# Finding the share of Ge replaced by Si at which Zr3Ge3N8 (C2) reaches a target mean nearest-neighbour distance

Here the task is to tune the share of Ge replaced by Si until the mean nearest-neighbour distance of Zr3Ge3N8 (C2) is 1.86 Å, within 0.01 Å. The runs are done with PBE in VASP. Keep in mind that runs exist for 0, 33.3, 66.7 and 100 % only.

We start at 100 % and get 1.81 Å. Our first run sat at the end of the range of settings, and its value came out too low. Only settings on one side remain, so we try 66.7 % next, which gives 1.82 Å. This is an improvement, but not yet enough, so we continue to 33.3 % and get 1.87 Å. That meets the target of 1.86 Å within the tolerance, and the search ends. For exactly 1.86 Å, interpolating between the runs gives a setting of about 40.0 %.

The table below lists all the runs described above, in the order in which they were made.

```
share replaced (%)	mean nearest-neighbour distance (Å)
100	1.81
66.7	1.82
33.3	1.87
```